Calculations with PBEsol in VASP are made one candidate at a time, to find which of 9 crystals of space group P-3m1 that contain phosphorus has a minimum direct gap of 0.99 eV, within 0.05 eV.

Earlier calculations already give the formation energy of each candidate, as the table shows.

```
candidate	formation energy (eV/atom)
Cs3P2Cl9	-1.32
BaZn2P2	-0.67
BaCd2P2	-0.62
SrZn2P2	-0.70
Ca3P2	-1.13
BaMgAg2P2O8	-2.17
SrCd2P2	-0.61
BaMg2P2	-0.96
CaZn2P2	-0.71
```

Previous results offer a hint for crystals of space group P-3m1 that contain phosphorus: where the formation energy is higher, the minimum direct gap is mostly smaller. First up is BaMgAg2P2O8, with a result of 2.94 eV. Too high, then. Next is CaZn2P2, whose formation energy of -0.71 eV/atom is higher, and it yields 1.02 eV. That matches the target of 0.99 eV, so this crystal is the one sought.